The question was which of 8 crystals of three elements came to a phonon-limited resistivity at 300 K of 7.5 μΩ cm, within 1.0 μΩ cm. Candidates were calculated one after the other with r2SCAN in the unnamed plane-wave code. For each candidate the Drude plasma energy had been calculated before. The table gives these values.

```
candidate              Drude plasma energy (eV)
InAu2Pd (P4/mmm)                          6.755
Sc2GeSe (R-3m)                            2.447
AlGaAu (half-Heusler)                     8.040
TaNbSi (Fmmm)                             3.214
Ta2WN3 (Amm2)                             4.269
In3NiCu (P3m1)                            5.688
TiTaW2 (P4/mmm)                           7.944
ZrNbC2 (P4/mmm)                           6.022
```

The next candidate was chosen using earlier results for crystals of three elements, in which a higher Drude plasma energy mostly came with a lower phonon-limited resistivity at 300 K.

Run 1 was on TaNbSi. The phonon-limited resistivity at 300 K came to 40.8 μΩ cm. Result too high. Moved to a higher Drude plasma energy with AlGaAu (8.040 eV): 7.3 μΩ cm. That matched the target of 7.5 μΩ cm within the tolerance, and the search among crystals stopped here.